Which biaxial strain in the (100) plane gives Mg2SiSnAs4 (I-4) a refractive index at 193 nm of 1.25, within 0.01? This is determined with PBEsol in VASP. No settings other than -2, -1, 0, +1 and +2 % are available for runs.

Starting at 0 % gives 1.21. Too low. With one run the direction is unknown, so a second run is made at +2 %: 1.16.

The last two runs, joined by a straight line, put the target at about −1.6 %. The run at −2 %, nearest available, gives 1.25. The target is met at −2 % with 1.25, after three runs.